The pressure at which WMoO4 (Cm) reaches a target lattice parameter c

Which pressure yields a lattice parameter c of 4.836 Å (within 0.001 Å) for WMoO4 (Cm)? We answer with PET-OMAD-S+D3(BJ) calculations in UPET 0.3.1. The set of possible settings consists of 0, 1, 2, 3 and 4 GPa and nothing in between.

We begin with 1 GPa. The result is 4.830 Å.

We know that pressure usually shortens the lattice parameters. With the current value too low, this points to 0 GPa, which yields 4.836 Å.

With this run the target 4.836 Å is met within the tolerance. The search is complete after two runs.